# Matching a target density in WMoO6 (P4mm) through the biaxial strain in the (001) plane

To find the biaxial strain in the (001) plane at which the density of WMoO6 (P4mm) comes to 5.54 g/cm³ (within 0.01 g/cm³), I ran PBEsol calculations in GPAW 26.7.0. The available runs are at -2, -1, 0, +1 and +2 %, and computing at any other setting was not possible.

The first run, at 0 %, gives 5.61 g/cm³. The value so far is too high. Since stretching a crystal usually lowers its density, the next setting to try is +2 %, which gave 5.48 g/cm³. A straight line through the last two runs reaches the target at about +1.1 %. The nearest available setting is +1 %, which gives 5.54 g/cm³. With that, the target is met within tolerance and no further runs are needed.

For reference, this table lists every run from the steps above, in order.

```
strain (%)  density (g/cm³)
0                      5.61
2                      5.48
1                      5.54
```